Matching a wanted band gap within a set of crystals of space group C2/c

Among 10 crystals of space group C2/c, we look for one whose band gap is 10.065 eV, to within 0.200 eV. Each candidate is calculated separately with PBE0@PBE, using GPAW 26.7.0. We take the crystal structures as relaxed earlier with PBE. The following table shows the mean atomic mass for all candidates, taken as known.

```
candidate,mean atomic mass (u)
YTaO4,55.64
SrC2,37.21
Rb3GaP2,64.68
CaAlF5,23.15
SiSn,73.40
YNbO4,40.97
K3GaP2,41.49
GeO2,34.88
Cs3GaP2,88.40
MgZnO2,30.42
```

The choice is guided by what earlier results show for crystals of space group C2/c. Within this group, a higher mean atomic mass mostly comes with a smaller band gap. The calculation for K3GaP2 comes first and gives 2.577 eV. Since the value is too low, the next candidate should have a lower mean atomic mass. We take CaAlF5, with 23.15 u, which gives 10.177 eV. This is close enough to the target, so we have found the crystal in question.